Identification of a crystal with a prescribed effective electron mass among crystals that contain aluminium

To identify which of 11 crystals that contain aluminium reaches an effective electron mass of 0.45 mₑ within 0.02 mₑ, the effective electron mass is calculated candidate by candidate with PW91 as implemented in SIESTA.

Earlier calculations provide the minimum direct gap for each candidate, as summarized below.

| candidate | structure | minimum direct gap (eV) |
|---|---|---|
| Al7Sb4P3 | R3m | 0.38 |
| LiZnAlF6 | P312 | 5.97 |
| ZnAlTlO4 | R3m | 0.93 |
| Sc5Al2N7 | I-4m2 | 2.13 |
| LiHf2AlO6 | Pmm2 | 2.63 |
| AlInCu2O4 | P2/m | 0.97 |
| Li2Al3AgO6 | C2/m | 2.80 |
| Al4Ga2As5P | Cm | 1.10 |
| ZrAl2PbO6 | P4/mmm | 2.60 |
| Al4In2As5P | Cm | 1.11 |
| ScAlBi2O6 | R3 | 2.83 |

The choice of candidates was guided by earlier results for crystals that contain aluminium, according to which those with a larger minimum direct gap mostly show a larger effective electron mass. Calculation of Al4Ga2As5P as the first candidate yields 0.15 mₑ. The value is too low, and Li2Al3AgO6, having a larger minimum direct gap of 2.80 eV, is therefore examined. It gives 0.45 mₑ. This crystal is therefore the one that was sought, and the search was concluded after two runs.